The question for Na2CO3 (C2/m) is at which biaxial strain in the (001) plane its volume per atom reaches 11.99 Å³, within 0.02 Å³. We answer it with PBE calculations in the unnamed code. Runs exist for -1.5, -0.75, 0, +0.75 and +1.5 % and for no other settings, so the question has to be answered on this grid.

Our first run is at +0.75 %. It gives 12.08 Å³. As stretching a crystal usually gives it more volume, and the present value is too high, the search moves towards 0 %. With this setting we obtain 11.99 Å³. This result is close enough to the target of 11.99 Å³, and the search stops after two runs.